Among 11 films with (11-20) faces, the aim was to find one with a minimum direct gap of 0.35 eV, within 0.08 eV. Each candidate was calculated separately with r2SCAN in the unnamed plane-wave code.

For each candidate, the mean nearest-neighbour distance was known from earlier calculations. The values were as follows.

```
candidate         crystal structure    film  mean nearest-neighbour distance (Å)
Al2GaAs2P(11-20)               P3m1   7.9 Å                                 2.38
BaAgP(11-20)               P6_3/mmc  11.1 Å                                 2.76
ScInCdO4(11-20)                 R3m   8.7 Å                                 2.08
Ga2AsP(11-20)                   R3m   5.9 Å                                 2.36
ScInCu2O4(11-20)              P-3m1   6.5 Å                                 1.87
Al4Sb3As(11-20)                 R3m   6.4 Å                                 2.58
ZnCdSeS(11-20)                  R3m   6.0 Å                                 2.41
KCaCO3F(11-20)                P-6m2   5.2 Å                                 1.77
Hf2CN4(11-20)                 P-3m1   7.0 Å                                 1.69
NaCoO2(11-20)                  R-3m   7.2 Å                                 1.97
AlGaBAs3(11-20)                P3m1   3.8 Å                                 2.19
```

Among films with (11-20) faces, a larger mean nearest-neighbour distance had mostly come with a smaller minimum direct gap in earlier results, so this trend was followed when picking candidates.

For the first candidate, Hf2CN4(11-20), the minimum direct gap was 2.48 eV. To bring the value down, a candidate with a larger mean nearest-neighbour distance was needed. The choice was AlGaBAs3(11-20), at 2.19 Å, and its result was 1.95 eV. Because the result was too high, the search turned to a larger mean nearest-neighbour distance. Al4Sb3As(11-20), with a mean nearest-neighbour distance of 2.58 Å, gave 0.40 eV. This was the crystal that was being looked for, so the search ended.